## Searching crystals that contain nitrogen for a given density of states near the Fermi level

This search goes through 10 crystals that contain nitrogen for a density of states near the Fermi level of 0.425 states/eV per atom, within 0.010 states/eV per atom. optB88-vdW calculations in Quantum ESPRESSO treat one candidate at a time. The table lists the mean nearest-neighbour distance of each candidate, taken from earlier calculations.

```
candidate  structure  mean nearest-neighbour distance (Å)
WN         NiAs type                                2.197
ZrNbCN        P4/mmm                                2.266
WN           WC type                                2.205
WN         rock salt                                2.181
WN          wurtzite                                2.002
HfN        rock salt                                2.265
MoN        NiAs type                                2.183
ZrTaCN        P4/mmm                                2.261
TaN        rock salt                                2.209
ZrN        rock salt                                2.298
```

Earlier results for crystals that contain nitrogen suggest that a larger mean nearest-neighbour distance usually comes with a lower density of states near the Fermi level. The search uses this.

1. The first candidate is ZrN, with a density of states near the Fermi level of 0.344 states/eV per atom.
2. That is too low, so the next candidate has a smaller mean nearest-neighbour distance: HfN, at 2.265 Å. It gives 0.313 states/eV per atom.
3. The result for HfN moved away from the target, against the rule of thumb. So the mean nearest-neighbour distance is not all that counts. The search continues. Since the value is too low, WN (WC type) is tried next for its smaller mean nearest-neighbour distance of 2.205 Å. It gives 0.529 states/eV per atom.
4. A straight line through the last two results puts the target at a mean nearest-neighbour distance of about 2.234 Å. TaN comes nearest among those left, at 2.209 Å, and gives 0.428 states/eV per atom.

That matches 0.425 states/eV per atom within the tolerance. The search stops after four runs.